At which thickness of a film with (100) faces does the mean nearest-neighbour distance of Ag (C2/m) reach 2.8195 Å, within 0.0009 Å? We answer this with calculations using PET-MAD-S 1.6 in UPET. Only a fixed set of settings is available. These are 5.9, 7.3, 8.8 and 10.3 Å.

A first run at 8.8 Å gives 2.8317 Å. This value is too high. One run does not show which way to go. So we make a second run at 5.9 Å. It gives 2.8192 Å. This value is close enough to the target. No further runs are needed.